**Finding the thickness of a film with (10-10) faces that gives AuSn (NiAs type) the wanted density of states near the Fermi level**

Which thickness of a film with (10-10) faces gives AuSn (NiAs type) a density of states near the Fermi level of 0.559 states/eV per atom, within 0.010 states/eV per atom? Calculations with PBE in FLEUR MaX-R8.1 settle this. We can run the calculations only at 3.8, 7.6, 11.5 and 15.3 Å.

Starting at 3.8 Å, we obtain 0.666 states/eV per atom.

We begin at the edge of the range and get a value that is too high. This leaves one direction open, so we continue with 11.5 Å and obtain 0.528 states/eV per atom.

The runs at 3.8 Å and 11.5 Å enclose the target, so we pick 7.6 Å between them and obtain 0.562 states/eV per atom.

That is close enough to the target of 0.559 states/eV per atom, and the search ends.